### Selecting crystals that contain phosphorus by maximum zone-centre phonon frequency without LO shift

For 10 crystals that contain phosphorus, the question is which one has a maximum zone-centre phonon frequency without LO shift of 543.36 cm⁻¹ within 10.00 cm⁻¹. Runs use MACE-MPA-0 with MACE, one crystal at a time. The mean atomic mass is already known for each candidate:

```
candidate   structure  mean atomic mass (u)
Sc2TlP3         P-6m2                  64.5
Hg3P2           Pn-3m                 132.7
In4SbAsP2       P-4m2                  89.7
Hf5P4C           R-3m                 102.8
Ga3PO7            R3m                  32.0
Fe3Ir3AsP2         Pm                  97.9
AlGa2As2P          C2                  57.9
Al4SbAsP2          Cm                  45.8
CdNiPCl         I-4m2                  59.4
Hf4P3C           Pmmm                 102.4
```

In earlier results for crystals that contain phosphorus, those whose mean atomic mass is higher mostly have a lower maximum zone-centre phonon frequency without LO shift. The selection follows this rule, restricted to crystals that contain phosphorus. A first calculation for CdNiPCl yields 361.21 cm⁻¹. The next candidate, Ga3PO7, has a lower mean atomic mass of 32.0 u and gives 1067.47 cm⁻¹. A straight line through the last two results puts the target at a mean atomic mass of about 52.3 u. AlGa2As2P comes nearest among those left (57.9 u) and gives 390.07 cm⁻¹. A linear estimate through the last two points gives a mean atomic mass of about 52.0 u, so Al4SbAsP2, at 45.8 u, is next. It yields 402.32 cm⁻¹. Search result: none. The expected mean atomic mass lies between 32.0 u and 45.8 u, according to the search rule and the values computed so far. None of the untried candidates has a mean atomic mass in this range. The closest value, 402.32 cm⁻¹, belongs to Al4SbAsP2.